For MgPbBi2 (P4/mmm), the question is what biaxial strain in the (001) plane gives a volume per atom of 28.57 Å³, within 0.06 Å³. Runs at different settings were calculated in GPAW with PBEsol. It should be kept in mind that runs are possible only at -2.4, -1.2, 0, +1.2 and +2.4 %.

The value at 0 %, the first setting tried, is 28.20 Å³.

Because stretching a crystal usually gives it more volume, and the value at this point is too low, it makes sense to move to +1.2 %. This run gave 28.57 Å³. With this value inside the tolerance, the search is finished.